To find out which biaxial strain in its plane gives BiSbS3 (single layer) a mean nearest-neighbour distance of 2.6967 Å, within 0.0010 Å, we carry out a series of LDA calculations in GPAW 26.7.0. Calculations are available only at the following settings: -1.6, -0.8, 0, +0.8 and +1.6 %.

The search opens with a run at 0 %, which gives 2.7030 Å. The value so far is too high. Since stretching a crystal usually moves its atoms apart, the next setting to try is −0.8 %, which gives 2.6966 Å. This is within the tolerance, so the search ends here after two runs.